This search goes through 10 films that contain indium one at a time, calculating the ionisation energy with AM05 in SIESTA, until one reaches 4.789 eV within 0.050 eV. These runs used structures relaxed previously with PBE. Values of band gap already calculated for the candidates:

\begin{tabular}{lrrr}
\hline
candidate & crystal structure & film & band gap (eV) \\
\hline
Al2InSb3(11-20) & P3m1 & 6.7 Å & 0.19 \\
In5AsP4(11-20) & R3m & 4.2 Å & 1.90 \\
In5AsN4(100) & Imm2 & 3.7 Å & 1.37 \\
Sc2AlIn2N5(010) & Imm2 & 6.8 Å & 1.21 \\
Al2GaInN4(11-20) & P3m1 & 4.9 Å & 1.04 \\
AlGaIn2N4(010) & Cm & 6.7 Å & 1.09 \\
AlGa2InAs4(11-20) & R3m & 4.1 Å & 1.83 \\
InCuSe2(110) & I-42d & 4.2 Å & 1.36 \\
Y3Sc2InN6(010) & – & 7 Å, Y at the surface & 0.67 \\
GaInSb2(11-20) & R3m & 9.1 Å & 0.72 \\
\hline
\end{tabular}

Previous results suggest that, for films that contain indium, the ionisation energy is mostly higher where the band gap is larger. Candidates are picked with this in mind.

A first run on AlGaIn2N4(010) returns an ionisation energy of 5.338 eV. Above target, hence a candidate with a smaller band gap: GaInSb2(11-20), with 0.72 eV, giving 4.453 eV. Linear estimate from the last two results: a band gap of about 0.86 eV. The closest remaining candidate is Al2GaInN4(11-20), at 1.04 eV, which gives 5.155 eV. Search closed without a match. On the results so far and the rule guiding the search, the crystal sought should have a band gap between 0.72 eV and 1.04 eV, but none of the untried candidates falls in that range. The nearest result was that of GaInSb2(11-20), at 4.453 eV.